Aim: find the share of Se replaced by S at which InSe (rock salt) has a density of 5.9 g/cm³, within 0.1 g/cm³, using PET-MAD-S 1.6 in UPET 0.3.1. Settings are limited to 0, 25, 50, 75 and 100 %.

First run at 75 %: 5.7 g/cm³. The result is too low. To find the direction, a second run is made at 100 %, which gives 5.4 g/cm³. A straight line through the two latest runs hits the target at about 58 %. At 50 %, the nearest available setting, the result is 5.9 g/cm³. The target, 5.9 g/cm³, is reached within tolerance, so the search ends here after three runs.